To locate the share of Sb replaced by Si that brings the lattice parameter a of GaInSb2 (P3m1) to 4.42 Å (tolerance 0.01 Å), we carried out a series of SevenNet-0+D3(BJ) calculations with SevenNet. Calculations are available only at the following settings: 0, 5.56, 12.5 and 25 %.

We began at 0 %, which yields 4.47 Å. The first run used the extreme setting and returned a value that was too high. This left settings on a single side of it, of which 5.56 % was tried next. The result was 4.44 Å. The straight line through the last two points meets the target at roughly 9.3 %. We therefore ran 12.5 %, the nearest available setting, and obtained 4.42 Å. The result is within the tolerance, so no further runs were required.